The lattice thermal conductivity at 300 K of 15 crystals that contain magnesium is to be calculated with PET-OMAD-S in UPET, one candidate at a time, until one meets 30.31 W/(m K) within 1.00 W/(m K).

The mean atomic mass is already known for every candidate and is listed in the table below.

```
candidate    structure  mean atomic mass (u)
Mg3BeSe4         P-43m                    50
MgCdS2           P-4m2                    50
MgCd2S3          I-4m2                    58
Ca2MgS3          P-3m1                    33
MgZnO2            P3m1                    30
Mg2CdSeS2       Cmc2_1                    51
Mg2SnO4         spinel                    33
MgZnO2            Pmmn                    30
Mg3Cd2O5          Immm                    38
MgCdSeS           P3m1                    62
Mg2BeCd2Te5        R3m                    92
MgSe          wurtzite                    52
Mg3ZnGe2O8        R-3m                    29
Mg2Zn2CdSe5      I-4m2                    69
Mg2SiO4         spinel                    20
```

Earlier results for crystals that contain magnesium show that those with a higher mean atomic mass mostly have a lower lattice thermal conductivity at 300 K, and this guided the choice of candidates.

Starting with Mg2SnO4, the calculated lattice thermal conductivity at 300 K is 26.17 W/(m K). The result is below the target, so Mg3ZnGe2O8, with a lower mean atomic mass of 29 u, is calculated next and gives 16.07 W/(m K). Against the rule of thumb, the step to Mg3ZnGe2O8 moved the result away from the target. The mean atomic mass is therefore not all that matters, and we carry on. With the result too low, the search moves to Mg2SiO4, whose mean atomic mass of 20 u is lower, and obtains 30.32 W/(m K). This crystal therefore meets the target of 30.31 W/(m K), which completes the search after three runs.